The search covers 12 crystals that contain indium, looking for a band gap of 2.028 eV within 0.070 eV, and each candidate is calculated individually with HSE06 in the unnamed plane-wave code. The geometries used here come from an earlier relaxation with PBEsol.

The table below gives the mean atomic mass of each candidate, which is already available.

| candidate | mean atomic mass (u) |
|---|---|
| In5As2P3 (I-4m2) | 81.7 |
| Sc4InN5 (I4/m) | 36.5 |
| InBiS2 (P-6m2) | 97.0 |
| Al3InSb3As (R3m) | 79.5 |
| In2BiN (P4/nmm) | 113.2 |
| GaIn5SbN5 (P3m1) | 69.6 |
| YSc4InN6 (Pm) | 39.0 |
| ScInN2 (P4/mmm) | 46.9 |
| Al2Ga3InSb6 (P31m) | 92.4 |
| InAlSb2 (P3m1) | 96.3 |
| InAuO (Cmme) | 109.3 |
| GaIn5SbP5 (P3m1) | 76.7 |

For crystals that contain indium, earlier results show that the band gap is mostly smaller where the mean atomic mass is higher, so the search follows that trend.

The search begins with InBiS2, for which the band gap is 0.000 eV. As the result lies below the target, the search continues with Sc4InN5, where the mean atomic mass is lower at 36.5 u, and obtains 2.022 eV. Since this meets the target value 2.028 eV, the search is finished.